# The pressure at which Ta2Si (I4/mcm) reaches a chosen density

The question is which pressure gives Ta2Si (I4/mcm) a density of 14.19 g/cm³, to within 0.05 g/cm³, and it is answered by PET-OMAD-S calculations in UPET 0.3.1. Here the available settings are 0, 4, 8, 12 and 16 GPa, and results exist for no others.

We begin at 16 GPa and obtain 14.66 g/cm³. The result up to now is too high. It is known that pressure raises the density, so the setting should be changed in that sense, and we therefore try 12 GPa, obtaining 14.43 g/cm³.

On a straight line through the last two points, the target lies at about 7.8 GPa. The closest setting we can use is 8 GPa, and there the result is 14.19 g/cm³. The result agrees with 14.19 g/cm³ to within the tolerance, and no further runs are needed.